Search for a target surface energy among films with (111) faces

Which of 13 films with (111) faces has a surface energy of 0.363 J/m², to within 0.060 J/m²? The surface energy is obtained candidate by candidate from CHGNet 0.3.0 calculations in the chgnet package. The table below lists the mean nearest-neighbour distance of each candidate, taken from earlier calculations.

| candidate | crystal structure | film | mean nearest-neighbour distance (Å) |
|---|---|---|---|
| VPt3(111) | Cu3Au type | 6.7 Å | 2.6941 |
| Ni(111) | fcc | 4.0 Å | 2.4400 |
| Tb3Al(111) | Cu3Au type | 5.5 Å | 3.1674 |
| Co(111) | fcc | 4.0 Å | 2.3972 |
| Ti(111) | fcc | 14.2 Å | 2.8057 |
| Ni3Pd(111) | Cu3Au type | 8.4 Å | 2.5054 |
| FeNi3(111) | Cu3Au type | 4.0 Å | 2.4737 |
| Fe(111) | bcc | 12.2 Å | 2.4027 |
| Au(111) | fcc | 7.2 Å | 2.8826 |
| W(111) | bcc | 10.1 Å | 2.6513 |
| MgAg3(111) | Cu3Au type | 7.2 Å | 2.9134 |
| Cs2PtI6(111) | Fm-3m | 13.0 Å | 3.0201 |
| Cu2O(111) | Pn-3m | 5.0 Å | 1.8332 |

For films with (111) faces, previous results show a lower surface energy in most cases where the mean nearest-neighbour distance is larger. This relation directs the search.

VPt3(111) is taken first and gives 0.883 J/m². A result above the target calls for a crystal with a larger mean nearest-neighbour distance. The next candidate, MgAg3(111) (2.9134 Å), gives 0.370 J/m². This crystal thus meets the target of 0.363 J/m² within the tolerance and ends the search after two runs.